# Exercise: choosing among crystals of space group P4mm by minimum direct gap

Among 10 crystals of space group P4mm, we seek a minimum direct gap of 0.42 eV, within 0.10 eV. Each trial is one PBEsol calculation in VASP 6.6.1.

Start from formation energy, known for each candidate from earlier calculations.

\begin{tabular}{lr}
\hline
candidate & formation energy (eV/atom) \\
\hline
Sr2H2BrCl & -1.5673 \\
Li2Cu2TeSe & -0.5882 \\
NaLiCu2Se2 & -0.6209 \\
TaNb2PO10 & -2.4379 \\
CsLu2AsC & -0.3644 \\
NaZr2BiO6 & -2.6372 \\
LaCu2BiSe2O2 & -1.3827 \\
CsY2AsC & -0.3267 \\
ZrSiPb2O6 & -2.2449 \\
Sc2GaInN4 & -0.9981 \\
\hline
\end{tabular}

For crystals of space group P4mm, earlier results show that those with a higher formation energy mostly have a smaller minimum direct gap, so the choice follows formation energy. The search begins with NaZr2BiO6, giving 2.82 eV. The result is above the target, so we move to a higher formation energy and take Sc2GaInN4, at -0.9981 eV/atom. Result: 0.44 eV. Its value matches 0.42 eV within the tolerance, so this is the crystal looked for.